This search covers 13 crystals of space group P4/nmm that contain fluorine. We seek an electronic permittivity of 3.8 within 0.1. Each candidate is calculated in turn with PBEsol in Quantum ESPRESSO.

Earlier calculations provide the following values of minimum direct gap.

| candidate | minimum direct gap (eV) |
|---|---|
| PbClF | 3.35 |
| CaClF | 5.52 |
| PbBrF | 2.46 |
| BaAgTeF | 1.54 |
| SrBrF | 5.04 |
| BaBrF | 4.68 |
| BaSrF4 | 6.79 |
| SrZnNF | 1.37 |
| BaCuSF | 1.47 |
| SrClF | 5.73 |
| BaCuSeF | 1.31 |
| BaClF | 5.23 |
| BaLiTeF | 2.53 |

For crystals of space group P4/nmm that contain fluorine, minimum direct gap and electronic permittivity mostly move in opposite directions in earlier results. A larger minimum direct gap therefore suggests a lower electronic permittivity. The first candidate is SrZnNF. Its electronic permittivity comes out at 5.5. Too high, so a crystal with a larger minimum direct gap is tried: PbClF, at 3.35 eV, which gives 4.8. Linear estimate: a minimum direct gap of about 6.18 eV. Nearest remaining candidate: SrClF, at 5.73 eV. Result: 3.0. A straight line through the last two results puts the target at a minimum direct gap of about 4.67 eV. Of the remaining candidates, BaBrF comes nearest, at 4.68 eV. It gives 3.3. We report a negative result. Based on the data and the selection rule, the sought crystal should have a minimum direct gap from 3.35 eV to 4.68 eV. The remaining candidates all lie outside this interval. BaBrF came closest, with 3.3.